## Selecting among titanium-doped crystals that contain carbon by substitution energy

Which of 16 titanium-doped crystals that contain carbon has a substitution energy of −1.172 eV, within 0.060 eV? The candidates were calculated one at a time with r2SCAN in VASP to answer this. Known from earlier work, the change in volume per atom of each candidate appears in the table below.

| candidate | crystal structure | defect | change in volume (%) |
|---|---|---|---|
| Ta4NbC5 | C2/m | Ti-doped, cell of 30 atoms | −0.532 |
| Zr2TaC2N | I4/mmm | Ti-doped, cell of 30 atoms | −1.390 |
| HfNb3C4 | R-3m | Ti-doped, cell of 32 atoms | −1.054 |
| Nb4Al2CN | P-3m1 | Ti-doped, cell of 32 atoms | −0.472 |
| Hf4C3N | Pm-3m | Ti-doped, cell of 32 atoms | −1.073 |
| Zr2CN | R-3m | Ti-doped, cell of 28 atoms | −1.370 |
| MoC | P6_3/mmc | Ti-doped, cell of 32 atoms | 0.232 |
| TaC | rock salt | Ti-doped, cell of 54 atoms | −0.232 |
| HfNbC2 | R-3m | Ti-doped, cell of 28 atoms | −0.520 |
| Hf4CN3 | Pm-3m | Ti-doped, cell of 32 atoms | −0.741 |
| ZrNbC2 | R-3m | Ti-doped, cell of 28 atoms | −0.477 |
| ZrNb2CN2 | Immm | Ti-doped, cell of 30 atoms | −1.472 |
| ZrHfCN | R3m | Ti-doped, cell of 28 atoms | −1.359 |
| TaNb2C3 | P-3m1 | Ti-doped, cell of 24 atoms | −0.735 |
| HfTaNbC3 | I4mm | Ti-doped, cell of 30 atoms | −0.466 |
| Zr2CS | P6_3/mmc | Ti-doped, cell of 32 atoms | −1.059 |

Since earlier results for titanium-doped crystals that contain carbon mostly pair a larger change in volume per atom with a lower substitution energy, candidates were chosen with this in mind. Starting with Ti-doped TaNb2C3, the calculation yields −0.913 eV. To bring the value down, the search moves to a larger change in volume per atom and takes Ti-doped Ta4NbC5 (−0.532 %), which gives −1.031 eV. From a straight line through the last two results, the target should lie at a change in volume per atom of about −0.289 %. Among the remaining crystals, Ti-doped TaC, at −0.232 %, is closest and gives −1.190 eV. The value is close enough to −1.172 eV to identify this crystal as the one sought, after three runs.